### Finding the biaxial strain in the (0001) plane that gives Si3N4 (P6_3/m) a chosen density

For Si3N4 (P6_3/m), the question is at which biaxial strain in the (0001) plane the density reaches 3.14 g/cm³, within 0.01 g/cm³. Calculations with PBEsol+D3(BJ) in SIESTA answer it one run at a time. The calculations can only be carried out at a fixed set of settings, namely -1, -0.5, 0, +0.5 and +1 %.

The first run, at 0 %, gives 3.19 g/cm³. It is known that stretching a crystal usually lowers its density. Because the result obtained so far is too high, the next run uses +1 %, and it yields 3.14 g/cm³. This is close enough to the target of 3.14 g/cm³, so the search stops after two runs.